Locating a wanted effective electron mass among crystals of space group Pm

Here the question is which of 10 crystals of space group Pm reaches an effective electron mass of 1.1 mₑ, within 0.1 mₑ. We answer it by calculating one candidate after another with WC in SIESTA 5.4.2. The table below collects the band gap of every candidate, taken from earlier calculations.

| candidate | band gap (eV) |
|---|---|
| ScZn2Al2InO8 | 2.47 |
| Mg2Zn3Cd3O8 | 0.60 |
| MgZn2CdTe3Se | 1.01 |
| Ge3Sn3N8 | 0.51 |
| ZrHfGe2O8 | 3.00 |
| Mg2Ge5SnO8 | 1.07 |
| Cd4TeSeS2 | 0.42 |
| Mg3CdSe2S2 | 2.03 |
| Mg2Ge3Sn3O8 | 0.89 |
| Ca4Cl5F3 | 4.82 |

For crystals of space group Pm, earlier results link a larger band gap to a larger effective electron mass in most cases, and the search relies on this link. The first candidate is Mg2Zn3Cd3O8, and its effective electron mass is 0.1 mₑ. That is too low, so the next candidate has a larger band gap: Ca4Cl5F3, at 4.82 eV. It gives 1.1 mₑ. This meets the target of 1.1 mₑ, so this crystal is the one sought.